This search looks for the share of V replaced by Mo that gives V3Pd (Pm-3n) a distance to the site's neighbours of 2.7820 Å, within 0.0009 Å. All runs use PET-OMAD-S in UPET. The available settings are 0, 4.17, 8.33 and 16.67 %, and no others can be run.

The first result, at 16.67 %, is 2.7841 Å. With the first run at one end of the range and its value too high, the remaining choices all lie on one side. Running 8.33 % gives 2.7797 Å. Neither 8.33 % nor 16.67 % gets within the tolerance, even though the target of 2.7820 Å lies between their results and no other setting sits between them. 16.67 % comes closest with 2.7841 Å. Drawing a straight line between the two results gives about 12.7 % for the target.